Using PBE in CP2K, we calculate the effective electron mass of 11 crystals that contain zinc one after another until one reaches 0.460 mₑ within 0.020 mₑ. All crystal structures are relaxed beforehand with PBEsol. For each candidate, the band gap is known from earlier calculations and appears in the table below.

```json
[
  {"candidate": "ZnCd3Sn2O8 (Pm)", "band gap (eV)": 0.51},
  {"candidate": "Zn2TeSe (P2)", "band gap (eV)": 0.49},
  {"candidate": "Zn4CdSeS4 (R3m)", "band gap (eV)": 1.45},
  {"candidate": "ZnCdSiTe4 (Ama2)", "band gap (eV)": 1.38},
  {"candidate": "ZnCd6Te6S (Cm)", "band gap (eV)": 0.68},
  {"candidate": "MgZnSi2O6 (R3)", "band gap (eV)": 4.64},
  {"candidate": "Mg6ZnS7 (R-3m)", "band gap (eV)": 1.90},
  {"candidate": "MgZn5Te6 (R3)", "band gap (eV)": 1.31},
  {"candidate": "CsZnBr3 (P6_3/mmc)", "band gap (eV)": 3.32},
  {"candidate": "MgZnCd2F8 (Immm)", "band gap (eV)": 3.47},
  {"candidate": "ZnCdH2F2 (Cmmm)", "band gap (eV)": 0.92}
]
```

Among crystals that contain zinc, a larger band gap mostly goes with a larger effective electron mass in earlier results. We use this trend to choose the next candidate. We start with Zn4CdSeS4, whose effective electron mass comes out at 0.150 mₑ. Since the result is too low, the next candidate has a larger band gap. For MgZnCd2F8 (3.47 eV), we obtain 0.461 mₑ. The result identifies this crystal as the one sought.